The in-plane stress of ZrHfAl2Ni2 (Amm2) should come to -4.05 GPa, give or take 0.60 GPa. We vary the biaxial strain in the (001) plane and compute the in-plane stress with PBEsol in VASP. We can only run the calculations at -2, -1, +1 and +2 %.

A first calculation at +1 % returns 2.38 GPa.

Because more stretching needs more tensile stress, a result that is too high calls for a move toward -2 %. That run gives -5.81 GPa.

The linear estimate is about -1.4 %. We use -1 %, the nearest setting, and obtain -2.78 GPa.

No setting meets the target. -2 % and -1 % are neighbours, and the target of -4.05 GPa lies between their results. Neither is within the tolerance. The closest is -1 %, with -2.78 GPa. A straight line between the two reaches -4.05 GPa at about -1.4 %.